For 10 crystals of space group P3m1 that contain arsenic, the question is which one reaches an estimated Vickers hardness of 5.0 GPa within 0.1 GPa. One candidate after another is calculated with LDA, using CP2K 2026.2.

Earlier calculations give the formation energy of each candidate, as listed below.

```
candidate  formation energy (eV/atom)
In3AsP2                       -0.2102
In3AsPN                       -0.0291
AlGa2As2N                     -0.3496
Ga3AsP2                       -0.3855
Al2AsP                        -0.5546
Al3AsP2                       -0.5847
Al4AsP3                       -0.5924
AlGaInAs3                     -0.3202
Al4Sb3As                      -0.2377
AlIn2AsP2                     -0.3022
```

Guided by earlier results for crystals of space group P3m1 that contain arsenic, in which a higher formation energy mostly came with a lower estimated Vickers hardness, the search picks its candidates accordingly.

As a starting point, In3AsPN is calculated, giving an estimated Vickers hardness of 4.3 GPa. Too low a result leads to In3AsP2, a candidate with a lower formation energy (-0.2102 eV/atom). The calculation gives 4.8 GPa. A straight line through the last two results places the target at a formation energy of about -0.2826 eV/atom. Of the remaining candidates, AlIn2AsP2 comes closest (-0.3022 eV/atom), and it gives 5.4 GPa. From a straight line through the two latest points, a formation energy of about -0.2409 eV/atom is expected to meet the target. Next comes Al4Sb3As, whose formation energy of -0.2377 eV/atom is the closest available, with a result of 5.0 GPa. With this value inside the tolerance, the search is complete after four runs.